Problem: at which uniaxial strain along z does the band gap of ZnO (wurtzite) reach 0.71 eV, within 0.01 eV? Calculations with LDA in the unnamed code answer this. The setting must be one of 0, +0.6, +1.2, +1.8, +2.4 and +3 %, as no other runs are possible.

The first run, at +0.6 %, gives 0.78 eV. One run cannot tell which way lowers the value, so the next is at +2.4 %. It gives 0.73 eV. From the last two runs, a linear estimate gives about +3.12 %. Of the settings available, +3 % is nearest: 0.71 eV. The search therefore ends here, after three runs, with a result close enough to 0.71 eV.